This search fixes the biaxial strain in the (11-20) plane for which TiTaSi2C4 (P3m1) reaches a volume per atom of 11.932 Å³, give or take 0.030 Å³. Calculations: PBE, GPAW. The setup allows runs at -1.6, -0.8, 0, +0.8 and +1.6 % and at no other settings.

Starting point 0 %. Result: 12.176 Å³. We know that stretching a crystal usually gives it more volume. With the value too high, the next setting is -0.8 %, and it returns 12.043 Å³. Drawing a straight line through the last two points puts the target near -1.47 %. At -1.6 %, the nearest option, we obtain 11.916 Å³. This is within the tolerance, so the search stops here.